The aim is the share of I replaced by Br at which Cd2I3Cl (single layer) has a band gap of 2.983 eV (tolerance 0.050 eV). Runs were done with PBE in CP2K 2026.2. The setting can only take the values 0, 33.3, 50, 83.3 and 100 %.

At 0 % the result is 2.319 eV. Too low at the extreme setting means the remaining settings are all on one side. The next run uses 33.3 % and returns 2.534 eV. That step went the right way but not far enough, so next is 50 %: 2.670 eV. The last two runs, joined by a straight line, reach the target at roughly 88 %. At 83.3 %, the nearest possible setting, the result is 2.984 eV. This meets the target within the tolerance. Total: four runs.